**On the share of Nb replaced by Ta at which NbN (NiAs type) attains a set volume per atom**

Sought: the share of Nb replaced by Ta at which the volume per atom of NbN (NiAs type) reaches 10.78 Å³, within 0.01 Å³. This is answered by calculations with PET-OMat-S in UPET 0.3.1. No settings other than 0, 16.7, 50, 83.3 and 100 % are available for runs.

The search begins at 16.7 %, which gives 10.90 Å³. This lies above the target. For a second point, the run at 0 % gives 10.93 Å³. The last two runs, joined by a straight line, point to about 84 %. At 83.3 %, the nearest available, 10.78 Å³ is obtained. This is close enough to the target. The search was completed in three runs.

All runs described above are listed below in the order in which they were made.

| share replaced (%) | volume per atom (Å³) |
|---|---|
| 16.7 | 10.90 |
| 0 | 10.93 |
| 83.3 | 10.78 |